Adjusting the shear strain between [001] and [110] to reach a required band gap of Mg2Si (antifluorite)

The question is at which shear strain between [001] and [110] the band gap of Mg2Si (antifluorite) reaches 0.71 eV, within 0.01 eV. This is answered by calculations with HSE12 in VASP. Prior to these calculations, the geometries were relaxed using another method, r2SCAN. The available settings are limited to 0, +1.5, +3 and +4.5 %.

A first calculation was made at +4.5 %, giving 0.49 eV. The first run was made at an extreme of the available settings, and its result was too low. Only settings on one side therefore remain, so +1.5 % was tried next. This gave 0.66 eV. A straight line through the last two runs reaches the target at about +0.6 %. The nearest available setting is 0 %, which gives 0.71 eV. The result is close enough to the target of 0.71 eV, and three runs were needed in total.